## Finding the biaxial strain in the (001) plane that gives NiPd2PtSi4 (Pm) a chosen strain normal to the plane

Target: a strain normal to the plane of 2.52 % for NiPd2PtSi4 (Pm), within 0.20 %, reached by adjusting the biaxial strain in the (001) plane. Method: LDA, in VASP 6.6.1. Calculations are available only at the following settings: -2, -1, +1 and +2 %.

Starting at -1 %, the result is 1.14 %.

The present result is too low, and a crystal that is stretched in a plane usually gets thinner across it. This points to -2 % as the next setting. There the value comes out at 2.39 %. The result lies close enough to the target of 2.52 %, and the search stops after two runs.